Among 15 crystals of 5 elements, we seek a mean nearest-neighbour distance of 2.28 Å, allowing a deviation of 0.03 Å. Calculations with SevenNet-l3i5 in SevenNet proceed one candidate at a time.

The table below gives the known mean atomic mass of each candidate.

```
candidate       structure  mean atomic mass (u)
BaSrZrTiO6            I-4                  46.0
BaSrHfSnO6           P4/n                  61.8
KNaNbVO6             Pmmm                  30.2
HfSi2Ge2Sn3O16         C2                  41.3
BaZnBO3F              P-6                  40.1
Ba2CaZr2HfO9         Amm2                  54.6
BaSrZrHfO6         P4/mmm                  59.1
HfTiNbVSi8           Amm2                  49.6
Al2GaInSb2As2          Pm                  79.0
Li2Ta2SiGeO10          C2                  39.8
ZrHfNbAlO8            I-4                  43.1
ScAlGaBiO6             R3                  44.7
HfTiTaNbO8           Cmm2                  52.4
MgZn2Al2Si3N8          Pm                  25.3
YScGaInN4            P2/m                  46.8
```

Among crystals of 5 elements, a higher mean atomic mass mostly goes with a larger mean nearest-neighbour distance, as earlier results show. The search uses this relation to choose its candidates.

The first candidate is HfTiNbVSi8, and its mean nearest-neighbour distance comes out as 2.50 Å. Since the result exceeds the target, the next candidate has a lower mean atomic mass. We take Li2Ta2SiGeO10 (39.8 u) and find 1.80 Å. The last two results, joined by a straight line, point to a mean atomic mass of about 46.5 u. Of the candidates left, YScGaInN4 (46.8 u) comes closest, and its calculation returns 2.30 Å. This is the crystal the search looks for, and the search ends after three runs.